This section searches 12 crystals that contain tellurium for a band gap of 1.51 eV, with a tolerance of 0.07 eV. The band gap is calculated for each candidate in turn, with PBE in VASP 6.6.1.

For each candidate, the formation energy is already known from earlier calculations:

```
candidate      structure  formation energy (eV/atom)
Mg2TeS                Cm                     −1.0991
Mg2TeS              P3m1                     −1.0884
CdSn4Te4S            R3m                     −0.2931
Ba2ZnTeO6          Fm-3m                     −1.9546
SnTe             WC type                     −0.1599
GeAs2Te3S           Imm2                      0.0816
Mg2ZnCdTe2Se2       Cmm2                     −0.7869
CaZn2TeS2           Imm2                     −0.9244
Ta2Nb2TeC2S       Pmn2_1                     −0.2676
Mg5TeSeS3           Imm2                     −1.2479
Cd4TeS3             Pmm2                     −0.5662
Mg4TeSe2S             Pm                     −1.1769
```

Earlier results for crystals that contain tellurium show that those with a higher formation energy mostly have a smaller band gap. This guides the choice of the next candidate.

Starting with Mg2ZnCdTe2Se2, the band gap comes out at 1.25 eV.

Too low, so CaZn2TeS2 is tried next, with a lower formation energy of −0.9244 eV/atom. Its result is 0.64 eV.

Contrary to the rule of thumb, CaZn2TeS2 took the value further from the target. The formation energy is evidently not the only factor, and the search goes on. To bring the value up, a crystal with a lower formation energy is chosen: Mg5TeSeS3, at −1.2479 eV/atom. It gives 1.64 eV.

Joining the last two results with a straight line points to a formation energy of roughly −1.2058 eV/atom. Of those left, Mg4TeSe2S, at −1.1769 eV/atom, is nearest. It gives 1.83 eV.

With Mg4TeSe2S, the value moved the wrong way despite the rule of thumb, showing that the formation energy alone does not decide the outcome. The search continues from here. Since the value is too high, the search turns to a higher formation energy, choosing Mg2TeS (P3m1) (−1.0884 eV/atom). It gives 1.49 eV.

This is the crystal the search was looking for, found after five runs.